Tuning the mean nearest-neighbour distance of SiC (wurtzite) by biaxial strain in the (0001) plane

To establish the biaxial strain in the (0001) plane at which the mean nearest-neighbour distance of SiC (wurtzite) equaled 1.8928 Å to within 0.0008 Å, a series of Tersoff calculations was run in LAMMPS. Only the settings -0.8, 0, +0.8 and +1.6 % were available for the calculations.

At 0 %, the initial run resulted in 1.8876 Å. Because stretching a crystal usually moves its atoms apart and the last result was too low, the search proceeded to +0.8 %. This run gave 1.8901 Å.

A linear estimate based on the last two runs gave about +1.66 %, and the next calculation was made at the nearest setting, +1.6 %. It gave 1.8926 Å. This met the target of 1.8928 Å within the tolerance, completing the search after three runs.